The aim is to find the strain along a shortest lattice vector under uniaxial stress at which the minimum direct gap of GaIn3Te4 (single layer) reaches 1.863 eV, within 0.010 eV. This is determined with HSE06@PBE calculations in GPAW. Structural relaxation had been carried out beforehand with r2SCAN. Runs are available at -1.5, -0.75, 0, +0.75 and +1.5 % and at no intermediate or further settings.

A first run at 0 % results in 1.986 eV. The value is above the target, and the direction of change is not yet known, so a second run is done at −0.75 %, giving 2.050 eV.

The straight line through the two most recent results crosses the target at about +1.44 %. At +1.5 %, the nearest setting available, the result is 1.861 eV. Since this is close enough to 1.863 eV, the search is complete.

The following table gives every run described above, in the order performed.

| strain (%) | minimum direct gap (eV) |
|---|---|
| 0 | 1.986 |
| −0.75 | 2.050 |
| 1.5 | 1.861 |